### Searching among films that contain titanium for a chosen density of states near the Fermi level

The search covers 9 films that contain titanium, with the goal of a density of states near the Fermi level of 0.804 states/eV per atom within 0.010 states/eV per atom. One candidate at a time is calculated with PBEsol, run in VASP 6.6.1. The mean nearest-neighbour distance of each candidate is already known from earlier calculations and is listed in the table below.

| candidate | crystal structure | film | mean nearest-neighbour distance (Å) |
|---|---|---|---|
| TiRu2(001) | I4_1/amd | 11.7 Å | 2.6176 |
| HfTiSi2(110) | Pmc2_1 | 9.0 Å | 2.4867 |
| Ti3CN2(001) | I4/mmm | 12.7 Å | 2.0785 |
| TiAuPt2(110) | – | 8 Å, Ti at the surface | 2.7002 |
| TiRuMo2N2(100) | Imm2 | 8.3 Å | 2.0388 |
| HfTiSi(001) | Cmcm | 4.3 Å | 2.6560 |
| HfTiSi4(110) | F222 | 8.5 Å | 2.5308 |
| TiAl2CoNi2(010) | Amm2 | 4.1 Å | 2.4253 |
| Ti3Au4Hg2(001) | – | 13 Å, Hg at the surface | 2.8089 |

The search is guided by a trend seen in earlier results for films that contain titanium, where a larger mean nearest-neighbour distance mostly comes with a higher density of states near the Fermi level.

1. We begin with HfTiSi2(110), for which the calculation gives 0.739 states/eV per atom.
2. Since the last result is too low, HfTiSi4(110) is chosen next for its larger mean nearest-neighbour distance of 2.5308 Å. The calculation gives 0.593 states/eV per atom.
3. The calculation for HfTiSi4(110) did not follow the rule of thumb, as its result lies further from the target. The mean nearest-neighbour distance is thus only a rough guide, and the search proceeds. As the result falls short of the target, we turn to a crystal with a larger mean nearest-neighbour distance, namely TiAuPt2(110) (2.7002 Å), which yields 0.854 states/eV per atom.
4. Joining the last two results with a straight line points to a mean nearest-neighbour distance of about 2.6677 Å. Among those still untried, HfTiSi(001) (2.6560 Å) is nearest, and its result is 0.810 states/eV per atom.

That value is close enough to the target of 0.804 states/eV per atom, so this crystal is the one sought.